Find which of 9 crystals of space group P6/mmm has a maximum zone-centre phonon frequency without LO shift within 30 cm⁻¹ of 135 cm⁻¹. Each candidate is calculated in turn, using r2SCAN in the unnamed plane-wave code. From earlier calculations, the mean nearest-neighbour distances of the candidates are as follows.

| candidate | mean nearest-neighbour distance (Å) |
|---|---|
| NaHg2 | 3.039 |
| KBi4IO6 | 2.353 |
| ThZn2 | 2.798 |
| ThCu2H2 | 2.066 |
| ThCo2H2 | 1.949 |
| Ni6MoSi6 | 2.356 |
| NbB2 | 2.008 |
| Ta | 2.710 |
| Pb2Bi | 3.306 |

In earlier results for crystals of space group P6/mmm, the mean nearest-neighbour distance and maximum zone-centre phonon frequency without LO shift mostly move in opposite directions, a larger mean nearest-neighbour distance going with a lower maximum zone-centre phonon frequency without LO shift. This shapes the choice.

We begin with KBi4IO6, which gives 678 cm⁻¹. Too high, so NaHg2 is tried next, with its larger mean nearest-neighbour distance of 3.039 Å. Result: 122 cm⁻¹. That is close enough to the target, so this crystal is the answer.